Among 14 crystals of three elements, which one reaches a density of 3.52 g/cm³, within 0.20 g/cm³? Calculations with LDA in the unnamed plane-wave code go through them one at a time.

The table below gives the known mean atomic mass of each candidate.

| candidate | structure | mean atomic mass (u) |
|---|---|---|
| ScAlO3 | R3c | 23.99 |
| Cr2SeO | P-4m2 | 49.74 |
| Al3InN4 | Pmmm | 31.47 |
| ScAlN2 | P3m1 | 24.99 |
| NiPdSi | half-Heusler | 64.40 |
| CuRhF8 | Imm2 | 31.84 |
| LaMn2Ge | R-3m | 80.35 |
| TiAl4W | Amm2 | 56.61 |
| Pd2As3P | P1 | 78.10 |
| ZnHgPd6 | P-6m2 | 113.06 |
| Ga2HgAs2 | Cmmm | 97.98 |
| YScO3 | R-3 | 36.37 |
| NiRuGe2 | Pmc2_1 | 76.26 |
| WSiC2 | P6_3mc | 58.99 |

In earlier results for crystals of three elements, a higher density mostly came with a higher mean atomic mass, so the mean atomic mass serves as a guide. For the first candidate, TiAl4W, the calculated density is 6.36 g/cm³. Above target. Next is ScAlN2, chosen for its lower mean atomic mass (24.99 u), and it gives 3.49 g/cm³. That matches 3.52 g/cm³ closely enough, so this crystal is the one.